**Finding a crystal with a set transverse speed of sound among crystals of three elements**

We search 11 crystals of three elements for a transverse speed of sound of 5.1 km/s, within 0.1 km/s, running PBEsol in the unnamed plane-wave code for one candidate at a time. For each candidate, the volume per atom from earlier calculations is listed here.

```
candidate  structure  volume per atom (Å³)
Lu2SO2          Ima2                  16.0
GaIn3P4         Amm2                  24.0
WPbSe4        I4_1/a                  27.9
Ru4SiGe3          R3                  13.8
Al4CoNi3       Im-3m                  11.6
In4AsP3         Amm2                  26.1
ZrSi3O8         Cmmm                   9.0
NbCo4Mo         C2/m                  12.1
Ti2NbPt      Heusler                  15.5
TiCo2O4       spinel                  10.2
HfNbB4        P6/mmm                   9.4
```

Earlier results for crystals of three elements point to a trend. A larger volume per atom mostly comes with a lower transverse speed of sound, so we pick candidates accordingly.

The calculation for GaIn3P4, our first candidate, gives a transverse speed of sound of 2.8 km/s. The result is below the target, which points to a crystal with a smaller volume per atom. For Al4CoNi3, with a volume per atom of 11.6 Å³, the value obtained is 3.5 km/s. That's too low, so next is a crystal with a smaller volume per atom: ZrSi3O8, at 9.0 Å³. It gives 5.7 km/s. A linear estimate based on the last two results gives a volume per atom of about 9.7 Å³. The closest remaining candidate, HfNbB4 with 9.4 Å³, gives 5.1 km/s. This is the crystal we were looking for, so the search ends here.